**Finding the biaxial strain in the (0001) plane that gives Zn2SeS (P3m1) a chosen in-plane stress**

Target: an in-plane stress of 2.2 GPa for Zn2SeS (P3m1), within 0.3 GPa. The setting to vary is the biaxial strain in the (0001) plane. All runs use PET-OMAD-S in UPET. Settings are fixed in advance. They are -2.4, -1.2, +1.2 and +2.4 %, and runs are possible at these only.

First run: at -1.2 %, the value is -1.7 GPa. The value so far is too low. It is known that more stretching needs more tensile stress. The next setting is therefore +1.2 %. It gives 1.6 GPa. The value moved toward the target but stopped short. So the next run goes further, to +2.4 %. The result is 3.1 GPa. The search ends without a match. The results for +1.2 % and +2.4 % bracket 2.2 GPa. No setting lies between them. Neither is close enough. The best is +1.2 %, which gives 1.6 GPa. A line through both results crosses the target near +1.7 %.